The question is which of 16 crystals of four elements has a formation energy of −2.0774 eV/atom, within 0.0900 eV/atom. The formation energy is calculated for one candidate at a time with PBEsol in GPAW. The table below lists the mean nearest-neighbour distance for each candidate, taken from earlier calculations.

| candidate | mean nearest-neighbour distance (Å) |
|---|---|
| PbSbClO2 (Cmcm) | 2.38 |
| InAg5AsO6 (P312) | 2.05 |
| Sn2Pb2SeS3 (Cm) | 2.90 |
| K2CoAgF6 (Fm-3m) | 2.17 |
| Ga2In2SeS3 (Pm) | 2.46 |
| Hg4TeSe2S (P3m1) | 2.64 |
| AlInAg2Te4 (I-4) | 2.68 |
| Sr2TiPbO6 (I4/m) | 2.10 |
| LaNiAsO (P4/nmm) | 2.35 |
| NaInCu2O4 (Amm2) | 1.95 |
| MgZnSeS (P3m1) | 2.42 |
| Ti3Co3SiGe2 (P-62m) | 2.42 |
| CaMn2AlBi4 (P4mm) | 2.88 |
| Ti4ZnGaC2 (P-6m2) | 2.28 |
| ZrHfSn2O6 (R3m) | 2.06 |
| Sr4Fe3WO12 (P4/mmm) | 2.07 |

The choice of candidates is guided by earlier results for crystals of four elements, in which a larger mean nearest-neighbour distance has mostly gone together with a higher formation energy. The search begins with CaMn2AlBi4, for which the formation energy is 0.0289 eV/atom. The result is too high, so a crystal whose mean nearest-neighbour distance is smaller comes next. That is K2CoAgF6 (2.17 Å), which gives −2.0317 eV/atom. This is the crystal we were looking for, so the search stops here.